Finding the share of Ag replaced by Cu that gives Ag (hcp) a target lattice parameter a

At which share of Ag replaced by Cu does the lattice parameter a of Ag (hcp) come to 2.776 Å, within 0.020 Å? This was determined from optB88-vdW calculations in SIESTA. Runs can only be performed at the following settings: 0, 25, 50, 87.5 and 100 %.

Starting at 100 %, the result is 2.556 Å. The first run was made at an extreme of the available settings, and its result was too low. Only settings on one side therefore remain, so 50 % was tried next. This gave 2.785 Å. With this, the tolerance is satisfied and the search was stopped.